We search 14 crystals that contain tin for one with a mean nearest-neighbour distance of 2.47 Å, within 0.02 Å, and calculate each candidate in turn with PBEsol+U in VASP. The following table gives the mean atomic mass, known in advance, for each candidate.

| candidate | structure | mean atomic mass (u) |
|---|---|---|
| Cd3SnSe2S2 | P3m1 | 84.75 |
| TiSnPb2O6 | P4/mmm | 67.70 |
| HfSnO4 | I4_1md | 60.20 |
| TiSnPb2O6 | I4mm | 67.70 |
| CdCu2SnO4 | C2/m | 52.78 |
| Cu2ZnSnSe4 | I-4 | 78.38 |
| ZnSnAsP | I2_12_12_1 | 72.50 |
| ZnSnAs2 | I-42d | 83.48 |
| HfSnO4 | Cmmm | 60.20 |
| Sn2TeS | P4/mmm | 99.27 |
| Cu2ZnSnSe4 | I-42m | 78.38 |
| Ba2TiSnO6 | Amm2 | 53.72 |
| ScVSn2O6 | P4/mmm | 42.93 |
| TiSnO4 | I4_1md | 38.43 |

Earlier results for crystals that contain tin show that those with a higher mean atomic mass mostly have a larger mean nearest-neighbour distance. We use this to guide the choice.

First comes HfSnO4 (Cmmm), with a result of 2.07 Å.

Too low, so we pick ZnSnAs2, with a higher mean atomic mass of 83.48 u, and get 2.48 Å.

This crystal meets the target of 2.47 Å, so the search ends after two runs.